Matching a wanted band gap among crystals of space group I-4

We look for a crystal among 13 crystals of space group I-4 with a band gap of 2.918 eV, to within 0.300 eV. Each run covers one candidate, with r2SCAN in GPAW. Before these calculations, all structures had been relaxed with PBEsol. Known mean atomic masses of the candidates:

```
candidate	mean atomic mass (u)
BAsO4	25
Sr2WMoO8	49
YTaSi2O8	38
Al4GaP5	33
Li2LuYF8	36
SiGe5Sn2	79
In4SbAs2P	95
BPO4	18
LaPS4	50
ZrGeSn2O8	44
Al2GaInN4	37
BNO4	15
Ga2CdS4	54
```

Among crystals of space group I-4, a higher mean atomic mass has mostly gone with a smaller band gap in earlier results, and the choice follows this.

BPO4 comes first and gives 8.174 eV.

The result is above the target, so the next candidate has a higher mean atomic mass. LaPS4, at 50 u, gives 1.819 eV.

Linear estimate from the last two results: mean atomic mass about 44 u. Nearest remaining: ZrGeSn2O8, with 44 u, giving 2.898 eV.

This is the crystal that was looked for, and the search ends.